The strain along the line at right angles to a shortest lattice vector under uniaxial stress at which the mean nearest-neighbour distance of In4TeSeS2 (single layer) reaches 2.6213 Å, within 0.0006 Å, was sought by calculations at the SevenNet-0 level with SevenNet. The accessible settings are restricted to -2, -1, 0, +1 and +2 %, and no runs are possible at any other value.

The starting point was 0 %, for which 2.6149 Å was found. A value that is too low has been obtained up to this point. Since stretching a crystal usually moves its atoms apart, the setting +2 % is selected next, and the result is 2.6212 Å. The tolerance is met, and the search is concluded with two runs in total.